Calculations with EAM in LAMMPS 22 Jul 2025 were used to find at which pressure the lattice parameter b of W5Mo3 (P2) came to 8.910 Å, within 0.007 Å. The runs were restricted to the following settings: 0, 4, 8, 12 and 16 GPa.

At 0 GPa, the starting point, the result was 8.948 Å.

The value so far was too high. Since pressure usually shortens the lattice parameters, the next run used 4 GPa, which gave 8.909 Å.

This lay within the tolerance, and no further settings were tried.

By interpolation between the runs, a result of exactly 8.910 Å would correspond to about 3.90 GPa.